Calculations with LDA in ABINIT are used to find out at which shear strain between [100] and [001] the band gap of SiO2 (I-42d) equals 5.49 eV, within 0.01 eV. The structures were not relaxed with the same method: that step was done earlier with HSE06. Only the following settings are available for runs: 0, +2.25, +4.5 and +6.75 %.

At 0 %, the starting point, the result is 5.64 eV. The result at the extreme setting exceeds the target, which leaves settings on a single side. Of these, +4.5 % is the next to run, and it returns 5.52 eV. The last step went the right way but not far enough, so we go further, to +6.75 %. This gives 5.45 eV. The available settings +4.5 % and +6.75 % are neighbours, and the target of 5.49 eV lies between their results, yet neither result is within the tolerance. The closest of the two is +4.5 %, with 5.52 eV. A straight line between the two results reaches the target at about +5.5 %.

For reference, all runs are collected in the following table in the order they were made.

```
strain (%)  band gap (eV)
0                    5.64
4.5                  5.52
6.75                 5.45
```